The change in volume per atom is to be calculated with SevenNet-0 in SevenNet 0.13.0, one crystal at a time, until one of 10 point defects in crystals that contain antimony is found with a value of −1.7 %, within 0.2 %. The distance to the site's neighbours of each candidate is known from earlier calculations and is listed in the table below.

```
candidate,crystal structure,defect,mean distance to neighbours (Å)
Al4Ga3Sb3As4,R3m,"Sn-doped, cell of 42 atoms",2.78
Ga2In5Sb7,R3m,4.76% Te,2.96
GaSb,zinc blende,"Be-doped, cell of 32 atoms",2.53
FeSb3,Im-3,"Ag-doped, cell of 32 atoms",2.80
Al4SbAs3,Pmm2,"Se-doped, cell of 32 atoms",2.52
AlIn4Sb3N2,R3m,"Se-doped, cell of 30 atoms",2.79
CoSbS,Pmn2_1,"Bi-doped, cell of 24 atoms",2.64
Al2In5Sb2As5,R3m,16.7% Si,2.57
Al5GaSb2As4,Cm,"Ge-doped, cell of 24 atoms",2.57
AlIn2Sb3,I-4m2,"Te-doped, cell of 30 atoms",2.96
```

Among point defects in crystals that contain antimony, a larger distance to the site's neighbours has mostly gone together with a larger change in volume per atom in earlier results. The search uses this as a guide.

1. Ga2In5Sb7 with 4.76% Te is calculated first, and its change in volume per atom is 0.5 %.
2. The result lies above the target, which points to a smaller distance to the site's neighbours. The next candidate is Sn-doped Al4Ga3Sb3As4, with 2.78 Å, and it gives 1.5 %.
3. The result for Sn-doped Al4Ga3Sb3As4 moved away from the target, against the rule of thumb, so the distance to the site's neighbours is not all that counts. The search continues. Because the last result exceeds the target, Se-doped Al4SbAs3 is taken next for its smaller distance to the site's neighbours of 2.52 Å. Its result is −1.7 %.

The result matches the target of −1.7 % within the tolerance, and this crystal is the one sought. The search ends after three runs.